Goal: find the pressure at which the lattice parameter a of ZrHfSe2O2 (Pmm2) equals 3.9196 Å to within 0.0040 Å. Method: PET-MAD-S 1.6+D3(BJ) calculations in UPET. The available settings are 0, 2.5, 5 and 10 GPa. Values between them cannot be run.

At 0 GPa, the first run gives 3.9619 Å. At this point the result is too high. It is known that pressure usually shortens the lattice parameters. Applying this, the next setting is 2.5 GPa, and the run gives 3.9394 Å. A linear estimate from the last two runs puts the target near 4.7 GPa. We use the closest available setting, 5 GPa. It gives 3.9176 Å. This result is within the tolerance, and the search ends after three runs.